The search is for a crystal among 17 crystals that contain lead whose mean nearest-neighbour distance is 2.46 Å, within 0.05 Å. Candidates are calculated one at a time with r2SCAN in the unnamed plane-wave code. The search can draw on the mean atomic mass of each candidate, already known and given in the table below.

| candidate | structure | mean atomic mass (u) |
|---|---|---|
| ZnPb | Pmma | 136.29 |
| Rh3Pb2S2 | R-3m | 112.46 |
| CdPbTeSe | R3m | 131.55 |
| Si6Ge7Pb2C | P3m1 | 68.96 |
| NaAuPb | Fmmm | 142.39 |
| ZrNbPb2O6 | P4/mmm | 69.45 |
| GePb | zinc blende | 139.91 |
| NiRhPb4 | I422 | 165.07 |
| CdSiPb | P6_3/mmc | 115.90 |
| Sr2TiPbO6 | P4mm | 52.63 |
| PbF2 | Pnma | 81.73 |
| La6MgPb | Cm | 133.12 |
| TiSnPb2O6 | Fm-3m | 67.70 |
| Ca3La3CdPb | R-3m | 107.07 |
| Si5PbN8 | R-3m | 32.83 |
| CaPb2 | Pnma | 151.49 |
| MgCdPb2P4 | I-4 | 84.38 |

Since earlier results for crystals that contain lead mostly pair a higher mean atomic mass with a larger mean nearest-neighbour distance, the candidates are chosen accordingly. The first candidate is NiRhPb4, whose mean nearest-neighbour distance comes out as 2.89 Å. The value exceeds the target, so the search moves to a lower mean atomic mass, taking CdPbTeSe (131.55 u). Its result is 2.99 Å. With CdPbTeSe, the value moved away from the target instead of toward it. Evidently the mean atomic mass is not the only factor, and the search goes on. Since the value is too high, MgCdPb2P4 is chosen next for its lower mean atomic mass of 84.38 u. It yields 2.57 Å. The last two results, joined by a straight line, point to a mean atomic mass of about 72.03 u. The next candidate is ZrNbPb2O6, whose mean atomic mass of 69.45 u comes closest, and it gives 2.21 Å. A straight line through the last two results puts the target at a mean atomic mass of about 79.82 u. Among the crystals left, PbF2 comes nearest, with 81.73 u, and it gives 2.42 Å. It is thus the crystal that was looked for.